For KMgSb (P4/nmm), the Debye temperature depends on the share of Sb replaced by P. Runs with PET-OMAD-S in UPET are used to find where it equals 220.3 K, within 6.0 K. The settings open to calculation are 0, 25, 50, 75 and 100 %.

We begin at 25 %. The result is 235.9 K. The result lies above the target. A single run cannot reveal the trend, so the next run is at 0 %. The value there is 219.8 K. The result falls within the tolerance around the target. The search is complete after two runs. Interpolation puts the setting for exactly 220.3 K at about 0.8 %.